Using PBEsol in VASP, we searched for the biaxial strain in the (001) plane at which Si2GeO6 (C222) has a volume per atom of 14.47 Å³, within 0.01 Å³. Only -2.4, -1.6, -0.8 and 0 % are available as settings for the runs.

The first run, at 0 %, gives 14.66 Å³. It is known that stretching a crystal usually gives it more volume. The result so far was too high, so the next setting was -1.6 %. This gave 14.47 Å³. The target was 14.47 Å³, and this result is within the tolerance. The search ended after two runs.